To find the pressure at which GeSnPb4 (P3m1) has a lattice parameter c of 11.73 Å (within 0.01 Å), calculations were run with MACE-MPA-0 using MACE. Within this data set, results can only be looked up at 0, 0.5, 1 and 1.5 GPa.

A first run is made at 0 GPa. It gives 11.86 Å.
The current value is too high, and pressure usually shortens the lattice parameters. The search therefore moves to 1 GPa, which gives 11.76 Å.
From a straight line through the last two points, the target lies at about 1.30 GPa. The run at 1.5 GPa, which is closest to that, gives 11.73 Å.
The result is within the tolerance, so the search stops here.